This search goes through 12 films with (11-20) faces one at a time, calculating the surface energy with PET-OMat-S in UPET 0.3.1, until one reaches 0.6 J/m² within 0.1 J/m². From earlier work, the mean nearest-neighbour distance of each candidate is as follows.

```
candidate          crystal structure   film  mean nearest-neighbour distance (Å)
Cr2AlC(11-20)               P6_3/mmc  4.2 Å                               2.0936
Ag2BrCl(11-20)                  R-3m  4.1 Å                               2.4052
LaCuNCl(11-20)                   R3m  8.0 Å                               1.9986
TaSiC2(11-20)                    R3m  4.8 Å                               1.8961
KYS2(11-20)                     R-3m  8.1 Å                               2.7666
Be3CdSeS3(11-20)                 R3m  5.4 Å                               2.1468
FePtSi4(11-20)                  R-3m  3.8 Å                               2.2990
CdSiAs2(11-20)                   R3m  4.2 Å                               2.3822
CrCdSe2(11-20)                   R3m  6.2 Å                               2.5127
Al2InP3(11-20)                  P3m1  5.9 Å                               2.3838
GaIn2SbAs2(11-20)               P3m1  6.5 Å                               2.6248
LiAlO2(11-20)                   R-3m  8.4 Å                               1.8877
```

The choice is steered by earlier results for films with (11-20) faces, in which mean nearest-neighbour distance and surface energy mostly move in opposite directions, a larger mean nearest-neighbour distance going with a lower surface energy.

1. The first candidate is Ag2BrCl(11-20), and its surface energy comes out as 0.0 J/m².
2. The value falls short, so we pick Be3CdSeS3(11-20), with a smaller mean nearest-neighbour distance of 2.1468 Å. Result: 0.2 J/m².
3. That is too low, so a crystal with a smaller mean nearest-neighbour distance is next: LaCuNCl(11-20), whose mean nearest-neighbour distance is 1.9986 Å. It gives 0.5 J/m².

That is the one. Three runs in all.